**Finding the biaxial strain in its plane that gives AlSe (single layer) the wanted maximum zone-centre phonon frequency without LO shift**

Question: which biaxial strain in its plane brings the maximum zone-centre phonon frequency without LO shift of AlSe (single layer) to 458 cm⁻¹, within 1 cm⁻¹? We use rev-vdW-DF2 calculations in CP2K 2026.2 to find out. Only the settings -2, -1, 0, +1 and +2 % can be used for the runs.

Run 1 is at 0 %. We get 454 cm⁻¹. This falls short of the target. One point is not enough to choose a direction. At -2 % we get 462 cm⁻¹. From the last two runs, a straight line points to about -1.0 %. We use -1 %, the nearest available setting. The result is 458 cm⁻¹. The result is within the tolerance. The search is done.

The next table shows every run described above, in order.

```
strain (%)  max. phonon at Γ, no LO shift (cm⁻¹)
0                                            454
-2                                           462
-1                                           458
```